**The biaxial strain in the (110) plane required for a target density in Sr2ZrSnO6 (I4/m)**

At which biaxial strain in the (110) plane does Sr2ZrSnO6 (I4/m) attain a density of 5.857 g/cm³, to within 0.020 g/cm³? This was determined from PET-OMat-S calculations performed with UPET. Calculations are available only at the following settings: -2, -1, 0, +1 and +2 %.

The first run, at 0 %, gives 5.716 g/cm³. Because stretching a crystal usually lowers its density, a value that is too low indicates on which side the target lies. The next run was therefore made at -2 % and yielded 5.871 g/cm³. This lies within the tolerance of the target value, and the search therefore stops here.